### Choosing the biaxial strain in the (0001) plane at which GaInN2 (R3m) attains a required density

For GaInN2 (R3m), which biaxial strain in the (0001) plane gives a density of 6.397 g/cm³, within 0.010 g/cm³? We answer this with calculations in VASP, using PBEsol. Only the settings 0, +0.75, +1.5 and +2.25 % are available for calculation.

We begin at 0 %, which gives 6.583 g/cm³. The value so far is too high. Since stretching a crystal usually lowers its density, the next setting to try is +1.5 %, which gives 6.442 g/cm³. A straight line through the last two runs reaches the target at about +1.98 %. The nearest available setting is +2.25 %, which gives 6.373 g/cm³. No available setting meets the tolerance. The neighbouring settings +1.5 % and +2.25 % give results on either side of 6.397 g/cm³, and the closest is +2.25 %, at 6.373 g/cm³. Interpolating linearly between them, the target would be reached at roughly +1.99 %.